**Finding the share of O replaced by N that gives BaZrO3 (cubic perovskite) the wanted lattice parameter a**

The task is to find out at which share of O replaced by N the lattice parameter a of BaZrO3 (cubic perovskite) equals 4.257 Å, within 0.001 Å, using calculations with MACE-MPA-0 in MACE 0.3.16. One practical point before we go on: calculations can be done only at 0, 4.17, 8.33 and 16.67 %.

For a start, we try 4.17 %, which gives 4.261 Å. Since the value is too high and we do not yet know which way to go, we add a run at 8.33 %, which gives 4.264 Å. The last step went the wrong way, so the next run is at 0 %, on the other side. It gives 4.256 Å. This result is within the tolerance, and we are done after three runs.

For an overview, the following table collects all the runs in the order they were carried out.

```
share replaced (%)  a (Å)
4.17                4.261
8.33                4.264
0                   4.256
```